Calculations with PET-MAD-S 1.6 in UPET 0.3.1 are used to find the biaxial strain in the (0001) plane at which the volume per atom of AlGa2InSe6 (R3) equals 22.07 Å³ to within 0.04 Å³. Runs can only be made at the following settings: -1.6, -0.8, 0, +0.8 and +1.6 %.

At 0 %, the first calculation yields 22.29 Å³. Status: the value is too high. It is known that stretching a crystal usually gives it more volume. Setting -0.8 % lies on the side this indicates, and its result is 22.07 Å³. That meets the target of 22.07 Å³ within the set tolerance, so no further runs are needed.